Calculations with r2SCAN+D3(BJ)-ATM in the unnamed plane-wave code are used to identify which of 9 crystals of three elements has an elastic constant C44 of 76 GPa, to within 4 GPa. They are done one candidate at a time. For each candidate, the mean nearest-neighbour distance has already been calculated. These values are collected in the following table.

| candidate | structure | mean nearest-neighbour distance (Å) |
|---|---|---|
| GeSeS | P3m1 | 2.4681 |
| ScAlO3 | R3c | 1.9064 |
| SnSiO4 | P-42_1m | 1.8268 |
| Ga3Sb2P | I-4m2 | 2.5210 |
| Mg2SeS | P-4m2 | 2.4817 |
| LiAuO | I4/mmm | 1.9878 |
| WSeS | P-6m2 | 2.4689 |
| MoSeS | P-6m2 | 2.4654 |
| In4Bi3Sb | P-43m | 2.8711 |

In earlier results for crystals of three elements, the mean nearest-neighbour distance and the elastic constant C44 mostly move in opposite directions: a larger mean nearest-neighbour distance goes with a lower elastic constant C44. This is used to select the next candidate.

The first candidate is GeSeS, and its elastic constant C44 comes out as 9 GPa. This is too low, so a crystal with a smaller mean nearest-neighbour distance is chosen next: ScAlO3, with a mean nearest-neighbour distance of 1.9064 Å. It gives 111 GPa. The last two results indicate, by a linear estimate, a mean nearest-neighbour distance of roughly 2.0991 Å. Among those left, LiAuO with 1.9878 Å is nearest, and its result is 16 GPa. After three runs, the search ends without a match. The results so far, together with the rule that guided the search, place the wanted crystal at a mean nearest-neighbour distance between 1.9064 Å and 1.9878 Å, yet none of the remaining candidates falls within that interval. The closest result was obtained for ScAlO3, at 111 GPa.